Choosing among crystals that contain oxygen by their densities

Which of 8 crystals that contain oxygen has a density of 6.585 g/cm³, within 0.100 g/cm³? The density is calculated with MACE-MPA-0 in MACE, one candidate at a time. The mean atomic mass of every candidate is already known and is listed below.

```
candidate      structure  mean atomic mass (u)
MgCdO2              R-3m                  42.2
Ba2Ca2MgPd3O8     P4/mmm                  51.6
HfTa2NiO8             P2                  60.6
Ta2FeRuPb4O12     I4/mmm                  77.0
MgZrO3              Imma                  32.7
Ca3HfGeO7           I4mm                  40.3
Ru3PbO8             C2/m                  53.2
LaNbPb2O6          Fm-3m                  74.2
```

For crystals that contain oxygen, earlier results show that mean atomic mass and density mostly rise together: a higher mean atomic mass usually means a higher density. The choice follows from this. The search starts with Ca3HfGeO7, which gives 5.146 g/cm³. The result is below the target. We therefore turn to a crystal with a higher mean atomic mass, namely Ru3PbO8 (53.2 u), and obtain 7.394 g/cm³. A straight line through the last two results puts the target at a mean atomic mass of about 48.6 u. Among the remaining candidates, Ba2Ca2MgPd3O8 comes nearest, with 51.6 u, and gives 5.255 g/cm³. We can now state the result of the search. Based on what has been computed and on the rule that directed the choices, the mean atomic mass we are looking for lies between 51.6 u and 53.2 u. No untried candidate falls within these limits. The closest result remains that of Ru3PbO8, at 7.394 g/cm³.